We require a crystal, from 12 crystals that contain aluminium, whose effective electron mass is 0.566 mₑ (tolerance 0.020 mₑ). Each candidate is calculated in turn with CP2K 2026.2 at the PBE level. The crystal structures were relaxed beforehand with r2SCAN.

Values of minimum direct gap from earlier calculations are available for all candidates and are given here.

```json
[
  {"candidate": "LaMgAlO4", "structure": "I4mm", "minimum direct gap (eV)": 2.65},
  {"candidate": "SrAl2SnO6", "structure": "I-42m", "minimum direct gap (eV)": 1.06},
  {"candidate": "Al3Ga3Sb4As2", "structure": "Cm", "minimum direct gap (eV)": 0.43},
  {"candidate": "YAlO3", "structure": "Cm", "minimum direct gap (eV)": 2.25},
  {"candidate": "LuScAl2O6", "structure": "I-42m", "minimum direct gap (eV)": 3.01},
  {"candidate": "LaY5Al2O12", "structure": "Cm", "minimum direct gap (eV)": 4.65},
  {"candidate": "YAl3O6", "structure": "R3", "minimum direct gap (eV)": 5.12},
  {"candidate": "Al2Ga3InN6", "structure": "Cm", "minimum direct gap (eV)": 1.86},
  {"candidate": "ScAlBi2O6", "structure": "P4/mmm", "minimum direct gap (eV)": 0.92},
  {"candidate": "NaAlSiO4", "structure": "P6_3", "minimum direct gap (eV)": 4.27},
  {"candidate": "AlNO4", "structure": "P3_121", "minimum direct gap (eV)": 5.76},
  {"candidate": "La2Y2Al2O9", "structure": "P3m1", "minimum direct gap (eV)": 2.08}
]
```

Past results for crystals that contain aluminium suggest that a larger minimum direct gap mostly means a larger effective electron mass, and this is used to guide the search.

The first calculation, for LaY5Al2O12, yields 0.507 mₑ. The value falls short of the target. We therefore moved to YAl3O6, whose minimum direct gap is larger at 5.12 eV, and obtained 0.437 mₑ. Contrary to the rule of thumb, YAl3O6 took the value further from the target, which shows that more than the minimum direct gap is involved. Next comes AlNO4, chosen for its larger minimum direct gap of 5.76 eV because the last result was too low, and it yields 0.577 mₑ. This crystal meets the requirement, and no further candidates need checking.